The task was to identify, among 12 crystals that contain caesium, a crystal with a bulk modulus of 22 GPa ± 2 GPa. I calculated candidates one by one using PET-MAD-S 1.6 in UPET 0.3.1.

I start from the volume per atom of the candidates, which earlier calculations have already determined. The values are listed below.

```
candidate     structure  volume per atom (Å³)
Cs3IBr2           P-6m2                  51.5
CsRbSnI6          F-43m                  44.2
CsBr          CsCl type                  40.4
CsBr          rock salt                  48.9
CsAsTe2          P4/mbm                  39.7
Cs3RbF4           Im-3m                  23.1
Cs3RbI2Br2         R-3m                  51.4
Cs2LiBi            Cmcm                  46.2
Cs3Br2Cl          P-6m2                  46.4
CsWN2F           P4/mmm                  14.4
Cs2K2Ag2BiSb         Pm                  39.4
CsLuF4             R-3m                  17.7
```

Earlier results for crystals that contain caesium link the two properties: a larger volume per atom mostly means a lower bulk modulus. I pick the candidate accordingly.

Starting candidate: CsBr (rock salt), result 10 GPa. The result is below the target. Next came CsRbSnI6, with a smaller volume per atom of 44.2 Å³, which gave 10 GPa. Since the value falls short of the target, I took CsBr (CsCl type), whose volume per atom is smaller at 40.4 Å³. The result was 14 GPa. To bring the value up, I picked Cs2K2Ag2BiSb, with a smaller volume per atom (39.4 Å³), and got 16 GPa. Since the value falls short of the target, I took CsLuF4, whose volume per atom is smaller at 17.7 Å³. The result was 59 GPa. The result is above the target. Next came Cs3RbF4, with a larger volume per atom of 23.1 Å³, which gave 31 GPa. After six runs, I am ending the search without a match. Based on the results so far and the rule guiding the search, the crystal I am looking for should have a volume per atom between 23.1 Å³ and 39.4 Å³, but none of the untried candidates falls in that range. The closest result was that of Cs2K2Ag2BiSb, with 16 GPa.